Which biaxial strain in the (10-10) plane gives SiSn3O8 (R-3) a minimum direct gap of 1.08 eV within 0.04 eV? Calculations with PBE in VASP 6.6.1 answer this. Only -3, -1.5, 0, +1.5 and +3 % can be used as settings for the runs.

Starting from +3 % gives 0.57 eV. Since the first run, at the extreme setting, came out too low, the search can only move in one direction. +1.5 % comes next and gives 0.79 eV. By a linear estimate, the target lies at about -0.5 %. The next run uses 0 %, the nearest available, and gives 1.06 eV. This is within the tolerance, so the search ends after three runs.